The aim was to find the biaxial strain in the (001) plane at which the minimum direct gap of Sc2TaNbO8 (I-4) reached 6.304 eV, within 0.010 eV. This was answered with PBE0 calculations in the unnamed plane-wave code. These calculations used structures relaxed previously with r2SCAN. Runs were possible only at the following settings: -3, -2, -1 and 0 %.

A first run at 0 % gave 6.107 eV.

After the first run at an extreme setting gave a value that was too low, the search was limited to settings on one side. The result for -2 % was 6.270 eV.

This moved toward the target without reaching it, so the search went further, to -3 %, which gave 6.298 eV.

With this the target was reached within the tolerance. The search took three runs in total.